My aim was to find the strain along a shortest lattice vector under uniaxial stress for which the band gap of GeBi2Te4 (single layer) comes to 0.596 eV with an accuracy of 0.003 eV. I did this with r2SCAN in VASP. My calculations are limited to the settings -1, 0, +1 and +2 %.

My first run, at 0 %, gave 0.587 eV. The first result was too low. To see which direction would bring it up, I also calculated at -1 % and got 0.603 eV. I found no setting that works. The neighbouring settings -1 % and 0 % give results on either side of 0.596 eV, yet both are outside the tolerance. Of the two, -1 % comes closest with 0.603 eV, and a linear estimate puts the target at about -0.6 %.